**Screening crystals of two elements for a desired maximum zone-centre phonon frequency without LO shift**

Among 9 crystals of two elements, one with a maximum zone-centre phonon frequency without LO shift of 656 cm⁻¹ within 20 cm⁻¹ is sought. Candidates are calculated one after the other with r2SCAN using VASP. The following table lists the bulk modulus of the candidates, taken from earlier calculations.

| candidate | structure | bulk modulus (GPa) |
|---|---|---|
| YCu | CsCl type | 75.0 |
| TiO2 | rutile | 234.6 |
| RbCl | rock salt | 16.9 |
| PdSe | NiAs type | 120.2 |
| BaIn3 | Cu3Au type | 33.6 |
| ScN | P6_3/mmc | 171.0 |
| SnO2 | Pbcn | 199.9 |
| NbW | Cmmm | 250.7 |
| CdS | rock salt | 81.9 |

In selecting candidates, use is made of the observation, based on earlier results for crystals of two elements, that a higher bulk modulus is mostly associated with a higher maximum zone-centre phonon frequency without LO shift. The calculation for BaIn3, taken first, gives 118 cm⁻¹. This value is too low, so a crystal with a higher bulk modulus is considered next: ScN, whose bulk modulus is 171.0 GPa. It gives 520 cm⁻¹. A straight line through the last two results places the target at a bulk modulus of about 217.5 GPa. Of the remaining candidates, TiO2 comes nearest, with 234.6 GPa, and it gives 811 cm⁻¹. Drawing a straight line through the two most recent results, the target corresponds to a bulk modulus of roughly 200.7 GPa. Among the candidates left, SnO2, with 199.9 GPa, lies closest, and its calculation gives 744 cm⁻¹. After four runs, the search ends without a match. The results so far, read together with the rule that guided the search, place the wanted crystal at a bulk modulus between 171.0 GPa and 199.9 GPa. However, none of the remaining candidates falls within this interval. The closest result was that of SnO2, at 744 cm⁻¹, against a target of 656 cm⁻¹.